**Screening of films that contain arsenic for a wanted ionisation energy**

Which of 11 films that contain arsenic has an ionisation energy of 5.096 eV, within 0.030 eV, is determined with PBE in the unnamed code, the ionisation energy being calculated for one candidate at a time. The table below lists the band gap of the candidates as known from earlier calculations.

```
candidate           crystal structure    film  band gap (eV)
BAsO4(100)                        I-4   4.6 Å          2.758
K2NaAlAs2(010)                   Ibam  15.1 Å          0.754
Ga2AsN(11-20)                     R3m   3.6 Å          1.900
GaInAsP(11-20)                    R3m  12.4 Å          0.946
Ga5InAs3P3(10-10)                P31m   6.0 Å          0.993
InAs(110)                 zinc blende   4.4 Å          1.497
Ga2InAs2P(11-20)                 P3m1   8.2 Å          1.145
AlGa2In2As5(11-20)                R3m   8.4 Å          1.077
Al2Ga2Sb3As(11-20)                R3m  10.8 Å          0.627
GaInBAs3(11-20)                  P3m1   7.9 Å          0.673
In4As2PN(010)                      Cm  10.3 Å          0.494
```

The choice is guided by earlier results for films that contain arsenic, in which those with a larger band gap mostly have a higher ionisation energy.

As the first candidate, Ga2InAs2P(11-20) is calculated, and its ionisation energy comes out as 5.046 eV. The value lies below the target. The next candidate, Ga2AsN(11-20), has a larger band gap (1.900 eV) and yields 5.407 eV. This is too high, so a crystal with a smaller band gap is taken next: InAs(110), with 1.497 eV. It gives 5.100 eV. The target is met by this crystal, so no further candidates are examined.